The density of Sc4In3N7 (C2/m) as a function of strain along [010] under uniaxial stress

The target is a density of 6.059 g/cm³ for Sc4In3N7 (C2/m), within 0.005 g/cm³. We calculate with SevenNet-l3i5 in SevenNet to locate the strain along [010] under uniaxial stress that gives it. Runs are available at -2, -1, 0, +1 and +2 % and at no other setting.

At 0 %, the first calculation yields 6.042 g/cm³. With the value too low, the study turns to the side that the physics favours, because stretching a crystal usually lowers its density. It runs −2 % and obtains 6.093 g/cm³.

A straight line through the last two runs reaches the target at about −0.7 %. The nearest available setting, −1 %, gives 6.068 g/cm³. Between −1 % and 0 %, two adjacent settings, the result passes through 6.059 g/cm³. Neither setting comes within the tolerance, and the search ends here. −1 % lies closest with 6.068 g/cm³. A straight line through both results meets the target at about −0.7 %.